Matching a target minimum direct gap within crystals of space group Cm

Aim: among 10 crystals of space group Cm, find one with a minimum direct gap of 1.7 eV, within 0.1 eV. Candidates are calculated one by one with LDA in GPAW 26.7.0. Before these calculations, the crystal structures had been relaxed with PBEsol.

Known mean atomic mass of the candidates:

| candidate | mean atomic mass (u) |
|---|---|
| ScAlGaInO6 | 35 |
| Al3Ga4P3N4 | 36 |
| Si5Ge3 | 45 |
| AlSbN2 | 44 |
| AlGa5N6 | 38 |
| MgZn3Hg2Se6 | 91 |
| Al4Ga3As5P2 | 54 |
| Al2GaAsP2 | 43 |
| MgZn2CdS4 | 49 |
| Zn4Te2SeS | 78 |

Among crystals of space group Cm, those whose mean atomic mass is higher have mostly shown a smaller minimum direct gap in earlier results. The search uses this as a guide.

The first candidate, ScAlGaInO6, gives 2.5 eV. The result is too high. Next comes Al4Ga3As5P2, whose mean atomic mass is higher (54 u). It gives 1.4 eV. A straight line through the last two results puts the target at a mean atomic mass of about 49 u. Of those left, MgZn2CdS4 comes nearest (49 u) and gives 1.8 eV. With this result the search has found its crystal, after three runs.